Which of 8 crystals of space group P3m1 has a band gap of 2.708 eV, within 0.060 eV? We calculate the band gap for one candidate at a time with GLLB-SC in GPAW. All structures used here had first been relaxed with PBEsol. The mean atomic mass of each candidate is already known and is listed below.

```
candidate    mean atomic mass (u)
Zn2HgTe3                      119
Mg3AsP                         36
CdZnS2                         60
Mg2Cd4Te3S3                    81
Al4GaInN6                      31
Al4GaInP6                      40
Zn3CdO4                        47
Al4GaInAs6                     62
```

Among crystals of space group P3m1, a higher mean atomic mass has mostly gone together with a smaller band gap in earlier results. This helps us decide which candidate to try.

For the first candidate, Zn3CdO4, the calculation gives 1.422 eV.

The result is below the target, so we pick a crystal with a lower mean atomic mass. Al4GaInN6, at 31 u, gives 2.672 eV.

So this is the crystal in question, and no further candidates need to be checked.